## Step by step: choosing the pressure for a wanted density in Sc2Ge2Te5 (R3m)

Using rev-vdW-DF2 in CP2K 2026.2, we will search for the pressure at which the density of Sc2Ge2Te5 (R3m) comes to 5.648 g/cm³, allowing a deviation of 0.010 g/cm³. Before you choose, check which settings are available. The calculations exist only for 0, 0.5, 1 and 1.5 GPa.

As a first run, we take 0 GPa. This gives 5.398 g/cm³. So far the value is too low. Since pressure raises the density, the next setting should lie on the side this points to, so we try 0.5 GPa. It gives 5.489 g/cm³. A straight line through the last two runs reaches the target at about 1.37 GPa. The nearest available setting is 1.5 GPa, which gives 5.650 g/cm³. This result is close enough to the target of 5.648 g/cm³, and the search stops here after three runs.